The objective was a volume per atom of 9.00 Å³ (tolerance 0.02 Å³) for Si2C3 (R3m), adjusted through the biaxial strain in the (11-20) plane. Runs were done in CP2K with LDA. The calculations could be set up at -3, -2, -1 and 0 % and at no other settings.

A first calculation at 0 % returned 9.44 Å³. The last result was too high. The next setting, -2 %, was chosen on the side indicated by the fact that stretching a crystal usually gives it more volume. It gave 9.13 Å³. By linear estimate from the two latest runs, the target lay near -2.8 %. The next run used -3 % and gave 8.99 Å³. This was within the tolerance, and the search ended after three runs.

A complete log of the runs, in order of execution, follows.

| strain (%) | volume per atom (Å³) |
|---|---|
| 0 | 9.44 |
| -2 | 9.13 |
| -3 | 8.99 |